The question is at which biaxial strain in the (001) plane the volume per atom of Sr2ZnN2 (I4/mmm) reaches 19.547 Å³, within 0.060 Å³. Calculations with PBE in SIESTA answer it. Calculations are available only at -1, 0, +1 and +2 %.

The first run, at 0 %, gives 19.383 Å³.

The result is too low, and because stretching a crystal usually gives it more volume, the search moves to +2 %, where the value is 20.002 Å³.

Since the target falls between the results at 0 % and +2 %, the next run is at +1 %, which gives 19.691 Å³.

The target of 19.547 Å³ lies between the results for the neighbouring settings 0 % and +1 %, yet neither comes within the tolerance. The closer is +1 %, with 19.691 Å³, and a straight line between the two results reaches the target at about +0.5 %.